The aim is to find the biaxial strain in the (001) plane at which the band gap of ZrHfTiGeO8 (I-4) reaches 3.40 eV, to within 0.02 eV. This is determined from calculations with rSCAN in VASP. The geometries come from an earlier relaxation with PBE. Results can only be obtained for 0, +1, +2 and +3 %.

Starting at 0 %, the result is 3.53 eV. A value above the target from the first run, taken at an end of the range, leaves only one direction open. Next in that direction is +1 %, with a result of 3.45 eV. A straight line through the last two runs reaches the target at about +1.6 %. The nearest available setting is +2 %, which gives 3.37 eV. No available setting reaches 3.40 eV within the tolerance. The adjacent settings +1 % and +2 % give results on either side of it. Setting +2 % is the closer, with 3.37 eV, and a linear estimate between the two gives about +1.6 %.